# Screening crystals of space group R32 for a given Debye temperature

The aim is to find, among 9 crystals of space group R32, one with a Debye temperature of 242.67 K (tolerance 7.00 K). Each candidate is calculated in turn with PET-OMAD-S in UPET.

The table lists the mean nearest-neighbour distance of each candidate, taken from earlier calculations.

```
candidate  mean nearest-neighbour distance (Å)
GaInS3                                   2.477
TaW2N3                                   2.190
Mo3PC2                                   2.242
Nb3Al2W3                                 2.592
Al2Ru3Mo3                                2.486
Ni3Se2                                   2.338
Ni3S2                                    2.218
Zr5Be                                    2.932
Ta3Nb3Al2                                2.649
```

Following earlier results for crystals of space group R32, in which a larger mean nearest-neighbour distance mostly came with a lower Debye temperature, the choice is made accordingly.

The first candidate is Nb3Al2W3, with a Debye temperature of 361.97 K. Above the target, hence Zr5Be next, whose mean nearest-neighbour distance of 2.932 Å is larger. Result: 244.01 K. The result is within tolerance, so this is the crystal sought, and the search ends after two runs.